**Screening crystals with the half-Heusler structure by longitudinal speed of sound**

There are 8 crystals with the half-Heusler structure to choose from. We want one with a longitudinal speed of sound of 5.83 km/s, give or take 0.10 km/s. We calculate one candidate at a time with PET-OMat-S in UPET. Below is the mean nearest-neighbour distance of each candidate. These numbers are from earlier calculations.

```
candidate  mean nearest-neighbour distance (Å)
ZrCoP                                   2.4644
HfAlAu                                  2.7201
LaPtSb                                  2.9712
GdNiSb                                  2.7735
LiHgAs                                  2.7687
InAuSn                                  2.9199
CoSiGe                                  2.3877
LaNiBi                                  2.9161
```

I used a trend from earlier results for crystals with the half-Heusler structure. In these, a larger mean nearest-neighbour distance mostly comes with a lower longitudinal speed of sound.

First we calculate InAuSn. It gives 2.75 km/s. The value is too low, so the next crystal needs a smaller mean nearest-neighbour distance. We try CoSiGe (2.3877 Å) and get 5.88 km/s. This result is within the tolerance, so the search is over. This is the crystal we wanted.